The task is to find, among 13 crystals that contain germanium, one whose maximum zone-centre phonon frequency without LO shift is 251.09 cm⁻¹, within 20.00 cm⁻¹. I calculate candidates one by one with HSE06 in the unnamed plane-wave code.

Here is the mean nearest-neighbour distance for each candidate, as known from earlier calculations.

| candidate | structure | mean nearest-neighbour distance (Å) |
|---|---|---|
| ZnGeP2 | I-42d | 2.344 |
| MnCo2Ge | Heusler | 2.477 |
| MnCoPtGe | F-43m | 2.629 |
| Ti2SiGeO8 | I-4m2 | 1.722 |
| SrAgGe3 | I4mm | 2.787 |
| HfTi3Ge2 | I4mm | 2.683 |
| MnCoAuGe | F-43m | 2.719 |
| MnCoIrGe | F-43m | 2.582 |
| Si6GeC5 | P31m | 1.934 |
| SrCuAgGe2 | I-4m2 | 2.696 |
| VRuGe | P-6m2 | 2.518 |
| TaVGe | I4/mmm | 2.540 |
| BaAl2AuGe | I4mm | 2.761 |

Among crystals that contain germanium, a larger mean nearest-neighbour distance mostly goes with a lower maximum zone-centre phonon frequency without LO shift, according to earlier results. That guides which candidate I try.

VRuGe goes first, at 298.40 cm⁻¹.

The value is too high. Next is TaVGe, with a larger mean nearest-neighbour distance of 2.540 Å, and it gives 279.39 cm⁻¹.

Since the result lies above the target, I pick MnCoIrGe, whose mean nearest-neighbour distance is larger at 2.582 Å. It gives 261.09 cm⁻¹.

It falls within the tolerance, so this crystal is the one, found after three runs.